There are 12 crystals that contain chlorine to choose from. We want a density of states near the Fermi level of 0.695 states/eV per atom, with a tolerance of 0.040 states/eV per atom. SIESTA 5.4.2 computes one candidate at a time with PBE. The structures used here come from a relaxation with PBEsol. The table below lists the known mean atomic mass of each candidate.

```
candidate   structure  mean atomic mass (u)
FeNiSbCl         P3m1                 67.94
Na2AlTlCl6     P4/mmm                 49.00
CsCuBrCl2        Cmcm                 69.45
Rb2WI3Cl3         R3m                 93.54
Rb2WCl6         Fm-3m                 63.05
Na2AlInCl6     P4/mmm                 40.05
LiAlPCl        P6_3mc                 25.09
Cs2IrCl6        Fm-3m                 74.53
Y3Si2Cl         P-3m1                 59.72
AgHgBrCl         P3m1                105.95
Ca2CuCl2O2     I4/mmm                 35.23
La2CCl           R-3m                 81.32
```

We limit the rule to crystals that contain chlorine. For these, earlier results show that a higher mean atomic mass mostly means a higher density of states near the Fermi level. The next candidate is chosen accordingly. The search begins with Cs2IrCl6. It gives 0.744 states/eV per atom. The value is too high. We choose CsCuBrCl2, whose mean atomic mass is lower, at 69.45 u. It returns 1.125 states/eV per atom. This result of CsCuBrCl2 runs against the guide. So the mean atomic mass is not the only thing that counts. We go on with the search. Being too high, the result points towards a lower mean atomic mass, so Na2AlTlCl6 is tried next. Its mean atomic mass is 49.00 u, and it yields 0.070 states/eV per atom. Draw a straight line through the last two points. It meets the target near a mean atomic mass of 61.11 u. Y3Si2Cl is closest, at 59.72 u, and yields 0.333 states/eV per atom. A straight line through the last two results puts the target at a mean atomic mass of about 74.48 u. Among those left, FeNiSbCl comes nearest, at 67.94 u. It gives 0.711 states/eV per atom. This matches the target of 0.695 states/eV per atom. The crystal sought is found after five runs.